At which number of layers does the band gap of GaInSeS (R3m) reach 0.4 eV, within 0.1 eV? This is answered here by calculations with LDA in CP2K 2026.2. The crystal structures were relaxed beforehand with PBE+D3(BJ), a different method from the one used for the values here. The data set covers the settings 1, 2, 3 and 4 layers and no others.

The first run, at 2 layers, gives 1.1 eV.

This is too high, and with only one run it is not yet clear which way to go. A second run is therefore made at 3 layers, giving 0.7 eV.

Going on in the same direction, the next calculation is at 4 layers. It gives 0.4 eV.

The value is within the tolerance, which completes the search after three runs.